We seek the biaxial strain in the (001) plane that brings the mean nearest-neighbour distance of Zn2CdS3 (I-4m2) to 2.3539 Å, within 0.0007 Å, using LDA calculations in CP2K. Restriction: the setting is limited to 0, +0.75, +1.5 and +2.25 %.

The first run is at 0 % and gives 2.3400 Å. The value so far is too low. Since stretching a crystal usually moves its atoms apart, the next setting is +1.5 %, on the side this indicates. It gives 2.3492 Å. Estimate (straight line, last two runs): +2.27 %. Available setting closest to it: +2.25 %, with 2.3539 Å. This is within the tolerance, and the search ends.